At which biaxial strain in the (0001) plane does the minimum direct gap of Al2AsP (R3m) reach 2.466 eV, within 0.050 eV? Calculations with r2SCAN in GPAW 26.7.0 are used to answer this question. Relaxation of the crystal structures preceded these calculations and was carried out with PBEsol. Calculations are available only at the following settings: 0, +1, +2 and +3 %.

The search begins at +3 %, where the result is 2.112 eV.

Since the first run already used an extreme setting and its result came out too low, there was no choice about the direction of the next step. That step was +1 %, with a result of 2.610 eV.

A straight line through the previous two results meets the target at approximately +1.6 %. Running at the nearest available setting, +2 %, gives 2.357 eV.

No setting met the target. The results at +1 % and +2 %, which are neighbouring settings, bracket 2.466 eV, yet neither lies within the tolerance. The closer of the two is +2 %, at 2.357 eV, and a straight-line interpolation between them reaches the target near +1.6 %.

The runs described above are gathered here in a single table, arranged in the order of their execution.

```
strain (%)	minimum direct gap (eV)
3	2.112
1	2.610
2	2.357
```